Mean nearest-neighbour distance of Ca2AuBrO2 (R-3m) against biaxial strain in the (0001) plane, aiming for a target value

Runs with r2SCAN in the unnamed code are used to pin down the biaxial strain in the (0001) plane at which the mean nearest-neighbour distance of Ca2AuBrO2 (R-3m) equals 2.2601 Å, to within 0.0010 Å. The set-up allows -4.5, -3, -1.5 and 0 % only, so any answer has to come from one of these.

A first calculation at 0 % comes out at 2.2780 Å. Current result too high. Physically, stretching a crystal usually moves its atoms apart. That points towards −1.5 %, which returns 2.2685 Å. A straight line through the last two runs reaches the target at about −2.8 %. The nearest setting available is −3 %, which gives 2.2596 Å. This meets the target of 2.2601 Å to within the tolerance, and the search ends.

All runs so far, in the order they were made:

| strain (%) | mean nearest-neighbour distance (Å) |
|---|---|
| 0 | 2.2780 |
| −1.5 | 2.2685 |
| −3 | 2.2596 |